### The elastic constant C44 of crystals that contain carbon: a search for a given value

Of 12 crystals that contain carbon, the aim was to identify one with an elastic constant C44 of 37.50 GPa, to within 6.00 GPa. The elastic constant C44 was obtained with PET-MAD-S 1.6 in UPET, candidate by candidate. The formation energy of each candidate was already known from earlier calculations and is listed below.

\begin{tabular}{lr}
\hline
candidate & formation energy (eV/atom) \\
\hline
Zr6CN3 (R3) & -1.4736 \\
Si3SnC4 (P-43m) & 0.0314 \\
Nb2C (CdI2 type) & -0.6144 \\
Si14GeC (P-42m) & 0.0780 \\
MgZn3C4N8 (R-3m) & -0.3262 \\
CaAs2C (R-3m) & 0.0989 \\
Hf6AlSiC4 (P-6m2) & -0.9515 \\
Ti3TaC4 (Pm-3m) & -1.0206 \\
Lu6ZnGeC2 (P4/mmm) & -0.5987 \\
InTl3C3 (P-6m2) & 1.4047 \\
SrTa3C6 (R3m) & -0.0235 \\
NaSr2CBr (P4mm) & -0.3898 \\
\hline
\end{tabular}

In selecting candidates, I relied on the trend found earlier for crystals that contain carbon: those with a higher formation energy mostly showed a lower elastic constant C44.

The calculation for Zr6CN3, the first candidate, gave 112.49 GPa. As the result lay above the target, Nb2C was taken next for its higher formation energy of −0.6144 eV/atom, and it gave 34.31 GPa. This crystal met the target within the tolerance, which concluded the search after two runs.